Goal: a mean nearest-neighbour distance of 2.139 Å (within 0.001 Å) for Ba2HfTiO6 (Pmm2), reached by changing the biaxial strain in the (001) plane. Calculations were done with PET-MAD-S 1.6 in UPET 0.3.1. The possible settings were 0, +0.8, +1.6 and +2.4 %, and runs were restricted to these.

The search began at +0.8 %. The result was 2.146 Å.

Because stretching a crystal usually moves its atoms apart and the last result was too high, the next setting followed directly: 0 %. Its run gave 2.139 Å. The value was within the tolerance, so we stopped after two runs.